Question: which of the 13 crystals that contain oxygen reaches a Young's modulus of 33 GPa, within 6 GPa? It is answered by calculating one candidate at a time with MACE-MPA-0 in MACE.

For each candidate, earlier calculations provide the formation energy:

| candidate | formation energy (eV/atom) |
|---|---|
| LaGdCuO4 (I4mm) | -2.787 |
| CaZn5O6 (P3m1) | -1.752 |
| KNa7B4O10 (P1) | -2.201 |
| SnSiO4 (F-43m) | -2.126 |
| TiSnO4 (Pmmm) | -2.467 |
| ZrGeO3 (cubic perovskite) | -2.092 |
| La2AlRuO6 (R-3) | -2.830 |
| Hf2ZnCdO6 (R3) | -2.713 |
| HfNbPb2O6 (I4mm) | -2.394 |
| TaNbO4 (Pmn2_1) | -2.688 |
| MgSn5O6 (Cm) | -1.577 |
| Y2TaNbO8 (Immm) | -3.230 |
| Sr2ZrNbO6 (P4/m) | -3.130 |

Earlier results for crystals that contain oxygen show that those with a higher formation energy mostly have a lower Young's modulus. This guides the choice of the next candidate.

First comes TaNbO4. Its Young's modulus is 186 GPa. That is too high, so a crystal with a higher formation energy comes next: MgSn5O6, with a formation energy of -1.577 eV/atom. It gives 35 GPa. This is the crystal that was looked for, so the search ends here.